Finding a crystal with a given density among crystals that contain fluorine

Which of 11 crystals that contain fluorine has a density of 4.53 g/cm³, within 0.07 g/cm³? We calculate the density for one candidate at a time, with PBE+D3 in GPAW 26.7.0. Each candidate comes with a known mean atomic mass, listed below.

```
candidate	structure	mean atomic mass (u)
MgF2	rutile	20.77
CsKMg2F6	Fm-3m	33.46
K2NaAlF6	Fm-3m	24.22
BaSrF4	P4/mmm	50.16
ZnF2	rutile	34.46
KMgF3	cubic perovskite	24.08
BaSrCl2F2	Imma	55.64
K2SiF6	Fm-3m	24.47
MgF2	R-3m	20.77
BaClF	P4/nmm	63.93
SrClF	P4/nmm	47.36
```

The choice follows a trend from earlier results for crystals that contain fluorine: a higher mean atomic mass mostly comes with a higher density. First we calculate BaSrCl2F2. We get 4.21 g/cm³. We need a higher value, so we move to a higher mean atomic mass. BaClF has 63.93 u and gives 4.48 g/cm³. This crystal fits the target of 4.53 g/cm³. We end the search here.